This section shows how to search a set of 12 crystals of space group Cmmm for a Young's modulus of 287.8 GPa, within 10.0 GPa. The Young's modulus of each candidate is calculated in turn with WC in SIESTA.

The table below lists the mean nearest-neighbour distance of each candidate, as known from earlier calculations.

| candidate | mean nearest-neighbour distance (Å) |
|---|---|
| RuWO4 | 1.9613 |
| Al3Ga | 2.8338 |
| Mg3ZnO4 | 2.1124 |
| NbW | 2.7811 |
| Hg4TeSe3 | 2.8716 |
| LiAg2Br3 | 2.8101 |
| Pb4TeSe3 | 3.0842 |
| MgAl3 | 2.9230 |
| Na2YTe2F | 2.7131 |
| In3Pb | 3.2772 |
| Al3Sn | 2.9870 |
| Al3In | 2.9607 |

Among crystals of space group Cmmm, a larger mean nearest-neighbour distance has mostly gone together with a lower Young's modulus in earlier results. This helps us decide which candidate to try next.

Our starting candidate is Na2YTe2F, whose Young's modulus is found to be 51.5 GPa. Since the value is too low, the next candidate should have a smaller mean nearest-neighbour distance. We take RuWO4 (1.9613 Å) and find 288.1 GPa. This is the crystal we were looking for, and the search ends here after two runs.